Our goal here: a band gap of 4.72 eV for LaAlO3 (cubic perovskite), within 0.01 eV, by choosing the right biaxial strain in the (111) plane. All runs are done with G0W0@PBE in VASP. Before running these calculations, we relaxed all structures with PBEsol. You can pick from -2, -1, 0, +1 and +2 %, and no other settings are possible for the runs.

The first run, at 0 %, gives 4.77 eV. We are above the target and do not yet know which way to go, so we also run at -2 %. That gives 4.85 eV.

A straight line through the last two runs reaches the target at about +1.2 %. The nearest setting available is +1 %, which gives 4.72 eV. With 4.72 eV at +1 %, we are within tolerance, so the search ends here after three runs.